# Finding the biaxial strain in the (001) plane at which RhSb3 (Im-3) has a given in-plane stress

Find the biaxial strain in the (001) plane for which the in-plane stress of RhSb3 (Im-3) equals 4.570 GPa, within 0.500 GPa. The calculations use MACE-MPA-0 and run in MACE. A calculation is possible at -2.4, -1.2, +1.2 and +2.4 %, but at no other setting.

At -2.4 %, the first calculation gives -6.011 GPa. The value so far is too low. We know that more stretching needs more tensile stress. So the next setting is +1.2 %, on the side this points to. It gives 2.413 GPa. Fit a straight line to the last two points. The target falls at about +2.1 %. So the next run is at +2.4 %. It gives 4.469 GPa. This value is close enough to the target of 4.570 GPa. The search stops here.